Search over pressure for the volume per atom of BiSb3Te3Se3 (R3m)

The pressure giving BiSb3Te3Se3 (R3m) a volume per atom of 27.4 Å³ (within 0.2 Å³) is sought. Each run uses r2SCAN+D3(BJ) in VASP. Runs are available only at 0, 1.5, 3, 4.5 and 6 GPa.

At 0 GPa: 30.3 Å³. Because pressure lowers the volume per atom, a value that is too high calls for a step toward 1.5 GPa. Run at 1.5 GPa: 29.1 Å³. A line through the last two results gives about 3.6 GPa. Nearest setting is 3 GPa, result 28.2 Å³. From a linear fit to the last two runs, target near 4.3 GPa. Closest setting 4.5 GPa gives 27.5 Å³. That meets the tolerance. No further runs needed.